Among 9 point defects in crystals that contain indium, the task is to find one with a change in volume per atom of −1.693 %, within 0.200 %. The change in volume per atom is calculated with r2SCANh in the unnamed plane-wave code, one candidate at a time. For each candidate, the distance to the site's neighbours has been calculated before. These values are collected in the table below.

| candidate | crystal structure | defect | mean distance to neighbours (Å) |
|---|---|---|---|
| InAs | zinc blende | 6.25% B | 2.166 |
| InCuSe2 | I-42d | Re-doped, cell of 32 atoms | 2.411 |
| ZnIn2SnAs4 | I-42m | P-doped, cell of 32 atoms | 2.521 |
| In3AgP2Se2 | P-4m2 | Tl-doped, cell of 32 atoms | 2.598 |
| InN | wurtzite | Na-doped, cell of 48 atoms | 2.348 |
| CrIn2TeO8 | Cmmm | Br-doped, cell of 24 atoms | 2.322 |
| CuInS2 | I-42d | Ir-doped, cell of 40 atoms | 2.292 |
| GaInTe2 | I4/mcm | 25% S | 2.287 |
| MgInAg2F7 | Imma | Hg-doped, cell of 44 atoms | 2.316 |

Among point defects in crystals that contain indium, a larger distance to the site's neighbours has mostly gone together with a larger change in volume per atom in earlier results, and the search uses this to choose the next candidate. First, InAs with 6.25% B is calculated, giving −4.144 %. This is too low, so the next candidate has a larger distance to the site's neighbours: GaInTe2 with 25% S, whose distance to the site's neighbours is 2.287 Å. It gives −4.792 %. Contrary to the rule of thumb, GaInTe2 with 25% S moved the result further from the target. This shows that the distance to the site's neighbours is not all that matters. We continue. Since the value is too low, the next choice is Re-doped InCuSe2, with a larger distance to the site's neighbours of 2.411 Å. The result is −1.695 %. This crystal meets the requirement, and the search ends here.